Problem: which of 8 crystals of space group P-31m that contain carbon has a formation energy of −0.167 eV/atom, within 0.030 eV/atom? We calculate the formation energy one candidate at a time, with PBE in VASP. The table lists the mean nearest-neighbour distance of each candidate. These values come from earlier calculations.

| candidate | mean nearest-neighbour distance (Å) |
|---|---|
| Mo2C | 2.11 |
| Ta2C | 2.19 |
| Nb2C | 2.20 |
| W2C | 2.11 |
| Ta6CN2 | 2.17 |
| Cr2C | 1.95 |
| Nb6CN2 | 2.17 |
| Hf4CS2N | 2.37 |

Among crystals of space group P-31m that contain carbon, a larger mean nearest-neighbour distance mostly goes with a lower formation energy. This is known from earlier results. It helps us choose the next candidate.

1. First we take Ta2C. Its formation energy is −0.602 eV/atom.
2. The result falls short of the target. The next candidate should have a smaller mean nearest-neighbour distance. We take Mo2C, whose mean nearest-neighbour distance is 2.11 Å, and obtain −0.168 eV/atom.

This is within the tolerance. So this crystal is the one we were looking for.